The aim here is to find the share of Se replaced by Te at which Mo4Se3S5 (Pm) attains a density of 5.945 g/cm³, to within 0.030 g/cm³. The density is computed with PBE+D3(BJ) in VASP 6.6.1. Calculations are available only at the following settings: 0, 33.3, 66.7 and 100 %.

The first run, at 66.7 %, gives 6.309 g/cm³. Being above the target, this result calls for a second run to fix the direction. At 33.3 %, the value is 6.145 g/cm³. That moved toward the target without reaching it. Continuing in the same direction to 0 % gives 5.942 g/cm³. That result is close enough to the target, so no further runs are needed. In total the search took three runs. Interpolated between the runs, the setting for exactly 5.945 g/cm³ is about 0.5 %.